**On the strain along [100] under uniaxial stress required for a given volume per atom of CaFe2AsP (I4mm)**

Calculations with LDA, performed in CP2K 2026.2, are used to determine the strain along [100] under uniaxial stress at which CaFe2AsP (I4mm) attains a volume per atom of 14.28 Å³, to within 0.01 Å³. The set of settings at which calculations were possible is limited to -3, -2, -1 and 0 %.

The starting point is 0 %, for which the calculation returns 14.42 Å³.

Given that the present result is too high, and given that stretching a crystal usually gives it more volume, the appropriate next setting is -1 %. It gives 14.36 Å³.

A straight line through the preceding two runs meets the target at approximately -2.3 %. Since -2 % is the nearest setting available, the calculation is made there, giving 14.32 Å³.

Drawing a straight line through the two most recent results suggests about -3.0 %. The run is therefore made at -3 %, the nearest available setting, and yields 14.28 Å³.

The result is therefore within the tolerance, and the search concludes.